**Finding the pressure that gives GaCuSe2 (I-42d) the wanted lattice parameter a**

We look for the pressure that gives GaCuSe2 (I-42d) a lattice parameter a of 5.5110 Å, within 0.0050 Å, using PBEsol+U calculations in VASP. For this exercise, the available settings are limited to 0, 1, 2, 3 and 4 GPa.

The search begins at 0 GPa, which gives 5.5868 Å. So far the result is too high, and it is known that pressure usually shortens the lattice parameters. The search therefore continues with 1 GPa and obtains 5.5597 Å.

Drawing a straight line through the last two results gives an estimate of about 2.8 GPa. We run at 3 GPa, the nearest available setting, and get 5.5111 Å. The target of 5.5110 Å is now met within the tolerance, and the search is complete.

The table below lists every run described above, in the order in which they were made.

| pressure (GPa) | a (Å) |
|---|---|
| 0 | 5.5868 |
| 1 | 5.5597 |
| 3 | 5.5111 |